### A target effective electron mass among crystals of space group Pmm2

The aim here is to find, among 12 crystals of space group Pmm2, one with an effective electron mass of 0.33 mₑ to within 0.03 mₑ. Each candidate is calculated in turn using PBE in CP2K.

For reference, the following table lists the band gap of each candidate, taken from earlier calculations.

```
candidate	band gap (eV)
ScTaPb2O6	2.546
CaZr2PbO6	3.323
BaSrHfTiO6	2.398
MgCd2SnSe4	0.979
Zn3CdTe2SeS	0.667
Ca2ScTaO6	2.912
ZrWO5	1.173
BaTiH2S2	0.673
Sr2HfPbO6	0.676
Ge8Te3Se3S2	0.360
SrCaHf2O6	3.779
YTaPb2O6	2.095
```

For crystals of space group Pmm2, a larger band gap has mostly gone along with a larger effective electron mass in earlier results. That trend guides which candidate to try.

1. Starting with YTaPb2O6, the calculation gives 0.40 mₑ.
2. With the result above the target, we try ZrWO5, whose band gap of 1.173 eV is smaller. Its result is 0.66 mₑ.
3. This moves away from the target despite the rule of thumb, a reminder that the band gap is only a rough guide. We continue with ZrWO5 set aside. With the result above the target, we try Ge8Te3Se3S2, whose band gap of 0.360 eV is smaller. Its result is 0.22 mₑ.
4. From a linear estimate based on the last two results, the target lies at a band gap of about 0.563 eV. Among those left, Zn3CdTe2SeS is nearest (0.667 eV) and gives 0.08 mₑ.
5. Against the rule of thumb, the result for Zn3CdTe2SeS moved away from the target, so the band gap is clearly not all that counts. The search continues. Since the result is below the target, the next candidate should have a larger band gap. We pick MgCd2SnSe4 (0.979 eV), which gives 0.32 mₑ.

This is the crystal we were looking for, so the search stops here.